Locating the strain along the line at right angles to a shortest lattice vector under uniaxial stress at which GaTe (single layer) attains a prescribed minimum direct gap

This section follows a search for the strain along the line at right angles to a shortest lattice vector under uniaxial stress that gives GaTe (single layer) a minimum direct gap of 2.208 eV, within 0.020 eV, the minimum direct gap being calculated with HSE06@PBE in GPAW 26.7.0. The crystal structures used here had been relaxed beforehand with PBEsol. It should be kept in mind that the available settings are restricted to 0, +1, +2 and +4 %, and no calculation can be performed between or beyond them.

The first run, at 0 %, gives 2.027 eV. Since the first run used a boundary setting and fell short of the target, there was no choice about the direction in which to proceed. The following run, with +2 %, gave 2.213 eV. This lies within the tolerance, and the search ends here.